How the biaxial strain in the (0001) plane controls the mean nearest-neighbour distance of Si3Ge (R3m)

The question here is at which biaxial strain in the (0001) plane the mean nearest-neighbour distance of Si3Ge (R3m) reaches 2.3576 Å, within 0.0010 Å, and we answer it with Tersoff calculations in LAMMPS 22 Jul 2025. We're limited here, because the only settings available for a run are -1.5, -0.75, 0, +0.75 and +1.5 %.

Beginning at 0 %, the result is 2.3640 Å.
What we have so far is too high. Physics helps here: stretching a crystal usually moves its atoms apart. Following that, the next setting is -0.75 %, and it gives 2.3572 Å.
That is within the tolerance of the target, so the search stops here.
Between the runs, an interpolation puts the exact value of 2.3576 Å at about -0.706 %.